The question here is what biaxial strain in the (0001) plane brings the strain normal to the plane of MoTeS (P-3m1) to -0.6 %, within 0.1 %. Runs with PBE+D3(BJ) in VASP are used to find it. The data set contains runs for -3, -1.5, +1.5 and +3 %, and for no other settings.

The first setting tried is -1.5 %, and the result is 0.6 %.

So far the value is too high. It is known that a crystal that is stretched in a plane usually gets thinner across it. This points to +3 % as the next setting, and the run there gives -1.4 %.

A linear estimate from the last two runs gives about +1.2 %. The next run is therefore at +1.5 %, the nearest available setting, and the result is -0.6 %.

That lies close enough to the target of -0.6 %, so no further runs are needed.